### On the elastic constant C11 of crystals of space group P3m1 and the choice of a crystal with a set value

Which of 11 crystals of space group P3m1 comes to an elastic constant C11 of 229.8 GPa, within 10.0 GPa, was determined through successive SevenNet-0 calculations in SevenNet 0.13.0, one candidate per run.

Earlier calculations give the volume per atom for each candidate, as shown below.

\begin{tabular}{lr}
\hline
candidate & volume per atom (Å³) \\
\hline
Be3HgSe2S2 & 18.781 \\
NbSi5C6 & 11.079 \\
Fe8W3Mo & 12.162 \\
YZr3HfAlN2 & 18.154 \\
VW7N8 & 10.171 \\
Cd8Te4SeS3 & 31.596 \\
YScAlN3 & 11.603 \\
MgNiO2 & 9.501 \\
Mg4HfGeO8 & 11.997 \\
Al2Ga4AsN5 & 13.090 \\
Y3AlIn2N6 & 16.490 \\
\hline
\end{tabular}

The choice was guided by earlier results for crystals of space group P3m1, in which a larger volume per atom usually accompanied a lower elastic constant C11.

For MgNiO2, the first crystal calculated, the elastic constant C11 is 258.6 GPa. This is too high, so a crystal with a larger volume per atom is taken next: NbSi5C6, with a volume per atom of 11.079 Å³. It gives 353.2 GPa. The outcome for NbSi5C6 runs counter to the expected trend, so the volume per atom cannot be the sole guide. Since the value exceeds the target, the next candidate is Y3AlIn2N6, whose volume per atom is larger at 16.490 Å³. Its result is 171.8 GPa. From the last two results, a linear estimate points to a volume per atom of about 14.760 Å³. Among the crystals not yet calculated, Al2Ga4AsN5 lies nearest, at 13.090 Å³, and gives 224.2 GPa. Its result meets the target of 229.8 GPa within the tolerance, which identifies it as the crystal sought.